At which share of N replaced by P would the mean nearest-neighbour distance of Ge3Sn3N8 (P-6) come to 2.3831 Å, within 0.0200 Å? This was determined by PBEsol calculations in the unnamed plane-wave code. The set of settings at which runs could be made was restricted to 0, 25, 62.5, 87.5 and 100 %.

A first calculation was made at 25 %. The result was 1.9733 Å.

The result was too low. With only one point, the direction was unknown, so 0 % was tried next, and it gave 1.8984 Å.

As the result had moved away from the target, the direction was reversed and 62.5 % was tried. It gave 2.1481 Å.

The previous step moved in the right direction without reaching the target, so the search continued at 100 %, which gave 2.3717 Å.

With the result within the tolerance around the target of 2.3831 Å, the search was complete after four runs.

For reference, the runs described above are listed below in the order in which they were made.

```
share replaced (%)  mean nearest-neighbour distance (Å)
25                                               1.9733
0                                                1.8984
62.5                                             2.1481
100                                              2.3717
```